Of 10 crystals of two elements, the aim was to identify one with a minimum optical phonon frequency of 231 cm⁻¹, to within 10 cm⁻¹. The minimum optical phonon frequency was obtained with PBE in the unnamed plane-wave code, candidate by candidate.

Before the search, the volume per atom of every candidate was available from earlier work, and these values were tabulated as follows.

<table>
<tr><th>candidate</th><th>structure</th><th>volume per atom (Å³)</th></tr>
<tr><td>SiO2</td><td>I4_1/amd</td><td>8.8</td></tr>
<tr><td>AlW2</td><td>P4_2/mnm</td><td>15.4</td></tr>
<tr><td>NaHg2</td><td>P6/mmm</td><td>25.8</td></tr>
<tr><td>La3Ga</td><td>Cu3Au type</td><td>30.2</td></tr>
<tr><td>BaF2</td><td>Pnma</td><td>18.6</td></tr>
<tr><td>GeSn2</td><td>I-4m2</td><td>32.3</td></tr>
<tr><td>Si3N4</td><td>I-43d</td><td>9.8</td></tr>
<tr><td>HfAl</td><td>WC type</td><td>19.7</td></tr>
<tr><td>MgSe</td><td>wurtzite</td><td>26.9</td></tr>
<tr><td>GeSn</td><td>wurtzite</td><td>30.0</td></tr>
</table>

Among crystals of two elements, earlier results had shown that a larger volume per atom was mostly accompanied by a lower minimum optical phonon frequency. I used this to choose the next candidate.

The first candidate was GeSn, whose minimum optical phonon frequency came out as 38 cm⁻¹. This was too low, so a crystal with a smaller volume per atom was tried next: AlW2, with a volume per atom of 15.4 Å³. It gave 50 cm⁻¹. Since the result was too low, the next candidate was chosen with a smaller volume per atom. This was SiO2 (8.8 Å³), which gave 332 cm⁻¹. From the last two results, a straight line suggested a volume per atom of about 11.2 Å³. Among those left, Si3N4 was nearest at 9.8 Å³, and its result was 276 cm⁻¹. The closest value obtained was 276 cm⁻¹, for Si3N4. The results up to that point, read together with the rule used to choose candidates, indicated that the wanted crystal would have a volume per atom between 9.8 Å³ and 15.4 Å³. Because no remaining candidate had a volume per atom within that range, the search was concluded after four runs without a match.